We seek the pressure at which Mg2CdGe3O6 (Cm) has a band gap of 1.00 eV, within 0.03 eV. The calculations use PBE in VASP 6.6.1. The crystal structures were relaxed beforehand with PBEsol. The available settings are 0, 3, 6 and 9 GPa. No others can be used.

At 0 GPa, the first run yields 1.44 eV. An extreme setting was tried first. The value there is too high. Only one direction is left open. Setting 3 GPa is run next. It yields 1.40 eV. This moved toward the target but did not reach it. The next setting is 9 GPa, beyond the last. It yields 0.79 eV. The linear estimate from the last two runs is about 6.9 GPa. We run the nearest setting, 6 GPa. The result is 1.02 eV. This is close enough. The search is complete after four runs.